**Finding the biaxial strain in the (0001) plane that gives MoSe2 (P6_3/mmc) its target strain normal to the plane**

This part of the work searches over biaxial strain in the (0001) plane for MoSe2 (P6_3/mmc) until its strain normal to the plane matches 0.608 % to within 0.100 %, using PET-OMat-S+D3(BJ) calculations in UPET 0.3.1. We can carry out the calculations at -2, -1, +1 and +2 %, and at no other settings.

First up is the run at +2 %, which gives −1.024 %. Our current value is too low, and a crystal that is stretched in a plane usually gets thinner across it. That tells us which side to search, so the next setting was +1 %, giving −0.523 %. A straight line through the last two runs reaches the target at about −1.3 %. The nearest setting we can use is −1 %, which gives 0.549 %. This meets the target of 0.608 % within the tolerance, and the search is finished.

For reference, the full set of runs follows in the order they were carried out.

| strain (%) | normal strain (%) |
|---|---|
| 2 | −1.024 |
| 1 | −0.523 |
| −1 | 0.549 |